Here we look for a crystal with a Young's modulus of 83 GPa, within 7 GPa, among 13 crystals that contain zinc. One candidate at a time is calculated with MACE-MPA-0 using MACE.

Before we start, let's look at the volume per atom of each candidate, as found in earlier calculations.

| candidate | structure | volume per atom (Å³) |
|---|---|---|
| Zn2AlAgTe4 | I-42m | 30.72 |
| Zn2TeS | R3m | 24.70 |
| MgZn3Cd2O6 | P31m | 13.80 |
| LaZnPt2 | P6_3/mmc | 19.35 |
| YZn2 | cubic Laves | 19.01 |
| Zn2TeSe | P-6m2 | 21.70 |
| ZnHgPb6Se8 | P2/m | 30.17 |
| Mg3ZnCd2O6 | Cm | 13.65 |
| Mg8ZnCdO10 | P2/m | 10.11 |
| ZnAg2SnS4 | Aem2 | 23.68 |
| MgZnAl2Ga2O8 | Imm2 | 10.26 |
| ZrZn2SiO6 | R3 | 10.48 |
| Ca3ZnO4 | Pm-3m | 13.18 |

Here a trend helps: among crystals that contain zinc, a larger volume per atom mostly goes with a lower Young's modulus, according to earlier results. This guides which candidate to try next.

To start, we calculate ZnHgPb6Se8 and obtain 37 GPa. Because the result is too low, we choose Zn2TeS, whose volume per atom of 24.70 Å³ is smaller. Its result is 55 GPa. Using a straight line through the two latest results, the estimate is a volume per atom of about 16.19 Å³. Of the candidates left, MgZn3Cd2O6 (13.80 Å³) is closest, and its result is 81 GPa. Here we have found the crystal we wanted, after three runs.